The question is which of 11 crystals that contain cadmium has a minimum direct gap of 1.83 eV, within 0.10 eV. The minimum direct gap is calculated with HSE06 in VASP, one candidate at a time. The table below lists the formation energy for each candidate, taken from earlier calculations.

```
candidate           formation energy (eV/atom)
NaAlCd2Te4 (I-42m)                      -0.690
Zn2Cd3Te3S2 (R3m)                       -0.607
CdAu2SnS4 (I-42m)                       -0.254
Cd2SeS (I-42d)                          -0.748
Zn4CdTeSe4 (R3m)                        -0.753
AlCdNO (Pmc2_1)                         -1.362
In4CdP4S (R3m)                          -0.403
ZnCd4Te4Se (I-4m2)                      -0.613
SrCdO2 (P4/mmm)                         -1.884
Mg2ZnCd2S5 (Imm2)                       -1.095
Sc2CdO4 (R3m)                           -2.893
```

Among crystals that contain cadmium, a higher formation energy has generally gone together with a smaller minimum direct gap in earlier results, which helps to decide which candidate to try. The crystal Zn2Cd3Te3S2 comes first, and its minimum direct gap turns out to be 0.80 eV. The value is too low, which points to a lower formation energy. The next choice, AlCdNO at -1.362 eV/atom, yields 2.73 eV. By a linear estimate from the last two results, the target corresponds to a formation energy near -1.010 eV/atom. The closest remaining candidate is Mg2ZnCd2S5 (-1.095 eV/atom), which yields 3.08 eV. With Mg2ZnCd2S5 the value went the wrong way, despite what the formation energy suggested, so more than the formation energy is at work here. Further candidates follow. To bring the result down, a crystal with a higher formation energy is needed, and ZnCd4Te4Se, with a formation energy of -0.613 eV/atom, gives 1.47 eV. The last two results, taken on a straight line, point to a formation energy of about -0.721 eV/atom, so Cd2SeS is chosen, whose formation energy of -0.748 eV/atom is closest among those left. It gives 1.77 eV. The result lies within the allowed deviation from the target, and this crystal ends the search.